We require the pressure that brings the lattice parameter a of Zn3Cd2SeS4 (R3m) to 3.9638 Å (tolerance 0.0020 Å). Runs were made with UPET at the PET-MAD-S 1.6 level. The settings that can be calculated are 0, 0.5, 1 and 1.5 GPa. Values in between cannot be run.

The initial run was made at 0 GPa and gave 3.9737 Å.

Because pressure usually shortens the lattice parameters, a value that is too high points towards 0.5 GPa. That setting is run next and yields 3.9626 Å.

This meets the target of 3.9638 Å within tolerance. The search is complete after two runs.